Using PBE in GPAW 26.7.0, candidates from 11 crystals of space group R-3m that contain boron are calculated one after another to find a longitudinal speed of sound of 10.297 km/s, within 0.060 km/s.

From earlier calculations, the volumes per atom of the candidates are as follows.

| candidate | volume per atom (Å³) |
|---|---|
| Zr2TaB6 | 9.9 |
| ZrTa2B6 | 9.5 |
| Ta2NbB6 | 9.2 |
| Nb2MoB6 | 9.1 |
| NbMo2B6 | 9.0 |
| TiMo2B6 | 8.7 |
| TaNb2B6 | 9.2 |
| Y2MgB6 | 11.4 |
| Ti2MoB6 | 8.6 |
| ZrTaB2 | 13.3 |
| LuY2B6 | 11.8 |

Among crystals of space group R-3m that contain boron, a larger volume per atom has mostly gone with a lower longitudinal speed of sound in earlier results. The choice of candidates follows this trend.

Starting with Nb2MoB6, the calculation gives 8.780 km/s. The value lies below the target, so the search turns to a smaller volume per atom and takes Ti2MoB6, at 8.6 Å³. This gives 10.319 km/s. That value lies close enough to 10.297 km/s, and this crystal ends the search after two runs.